The question is at which pressure the lattice parameter a of YIn3 (Cu3Au type) reaches 4.434 Å, within 0.006 Å. Calculations with PBEsol in the unnamed code answer it. The set of accessible settings is limited to 0, 2, 4, 6 and 8 GPa.

Run 1: 0 GPa. Result: 4.565 Å. The last result was too high. It follows from physics that pressure usually shortens the lattice parameters. The search accordingly proceeds to 4 GPa. The run gives 4.483 Å. Drawing a straight line through the last two runs puts the target at about 6.4 GPa. The run is made at 6 GPa, as close as possible. It gives 4.448 Å. The direction was right. The step was too short. A run at 8 GPa follows and gives 4.417 Å. Between 6 GPa and 8 GPa there is no further setting. Their results enclose the target of 4.434 Å. Each result is outside the tolerance. The nearest is 6 GPa. It gives 4.448 Å. The target would be reached at about 6.9 GPa on a straight line.